## Ce3Tl (Cu3Au type): adjusting biaxial strain in the (001) plane to reach a chosen volume per atom

Using PBEsol in VASP 6.6.1, we look for the biaxial strain in the (001) plane at which the volume per atom of Ce3Tl (Cu3Au type) comes to 26.33 Å³, with a tolerance of 0.03 Å³. Only the settings 0, +1, +2 and +3 % are open to us for calculations.

The first run, at 0 %, gives 26.12 Å³.

So far the result is too low. We know that stretching a crystal usually gives it more volume. This points to +1 %, which yields 26.33 Å³. This lies within the tolerance of the target, so the search ends after two runs.